This memo reports a search among 11 crystals that contain aluminium for one with a band gap of 2.57 eV, to within 0.10 eV. Candidates are calculated one after another with WC using SIESTA.

For guidance, the table gives the already known mean atomic mass of every candidate.

\begin{tabular}{lrr}
\hline
candidate & structure & mean atomic mass (u) \\
\hline
TaAlO4 & C2/m & 45.3 \\
AlNiAg3 & Cm & 81.9 \\
Sc2AlGaN4 & Cm & 30.3 \\
AlP & zinc blende & 29.0 \\
Sc3AlN4 & P-43m & 27.2 \\
ScAlN2 & P3m1 & 25.0 \\
Al2GaAs3 & P3m1 & 58.1 \\
Al3InP4 & Amm2 & 40.0 \\
GaAl3As4 & R3m & 56.3 \\
Al2S3 & R-3c & 30.0 \\
Al2Cu & I4/mcm & 39.2 \\
\hline
\end{tabular}

Within crystals that contain aluminium, the mean atomic mass and the band gap have tended to move in opposite directions: those with a higher mean atomic mass mostly have a smaller band gap. This informs the choice.

A first calculation for Al2Cu returns 0.00 eV. Too low. Moving to a lower mean atomic mass, the next candidate is ScAlN2 (25.0 u), which gives 3.28 eV. A straight line through the last two results puts the target at a mean atomic mass of about 28.1 u. Of the remaining candidates, AlP comes nearest (29.0 u), and it gives 1.44 eV. Drawing a straight line through the last two points places the target near a mean atomic mass of 26.5 u. Sc3AlN4 (27.2 u) is nearest among those left and gives 2.50 eV. The crystal meets the requirement, so no further candidates are checked. Total: four runs.